### Candidates with a given elastic constant C44 from crystals that contain gallium

Among 12 crystals that contain gallium, one with an elastic constant C44 within 4 GPa of 30 GPa is sought. Calculations with PET-MAD-S 1.6 in UPET are run for one candidate at a time. Earlier calculations give the volume per atom for every candidate, as listed here.

| candidate | volume per atom (Å³) |
|---|---|
| AlGa3In4N8 (P-4) | 13.201 |
| Al2GaSbAs2 (P3m1) | 25.004 |
| Ga5As4P (R3m) | 22.279 |
| Al2GaSb2As (I-4m2) | 27.007 |
| BaGaGeF (P4/nmm) | 22.257 |
| AlGaAg2S4 (I-4) | 21.401 |
| AlGaAu (R-3m) | 18.527 |
| Sc4GaN5 (R-3m) | 10.866 |
| Al3GaInN5 (R3m) | 11.623 |
| Zn2Ga5Ge (P3m1) | 19.739 |
| GaAlN2 (R3m) | 10.911 |
| Ga2CuAsS2 (I-4m2) | 20.102 |

Guided by earlier results for crystals that contain gallium, the search assumes that a larger volume per atom mostly means a lower elastic constant C44.

A first calculation for AlGa3In4N8 yields an elastic constant C44 of 114 GPa.

The result exceeds the target. Moving to a larger volume per atom, the next candidate is Al2GaSbAs2 (25.004 Å³), which gives 32 GPa.

This is the crystal that was looked for, so the search ends here.